There are 10 crystals of space group Pm to choose from, and the one wanted has a bulk modulus of 132 GPa, to within 4 GPa. Its bulk modulus is found by calculations with PET-OMat-S in UPET 0.3.1, done for one candidate after another.

The following table shows the volume per atom of the candidates, which is known from earlier calculations.

```
candidate    volume per atom (Å³)
Al4Ga4AsN7                   12.4
Ti3PtSi4                     15.0
Ge12SnPb3                    28.1
SbAs3                        24.8
Ti2PdPtGe4                   17.0
Sc3B5As7P                    17.2
In4Sb2AsP                    32.3
Zr3MoSi4                     16.8
Ni2Pd2Si3Sn                  14.9
CaY2TeSe3                    30.4
```

Among crystals of space group Pm, the bulk modulus has mostly been found to decrease as the volume per atom becomes larger in earlier results, so this helped decide which candidate to try next. The search starts with CaY2TeSe3, which gives 38 GPa. This is too low, so the next candidate has a smaller volume per atom: Ti2PdPtGe4, with 17.0 Å³. It gives 116 GPa. The last two results give a straight line. The target lies at a volume per atom of about 14.3 Å³. Of the candidates left, Ni2Pd2Si3Sn is closest (14.9 Å³). It gives 132 GPa. With this value inside the tolerance, this crystal is the one that was looked for.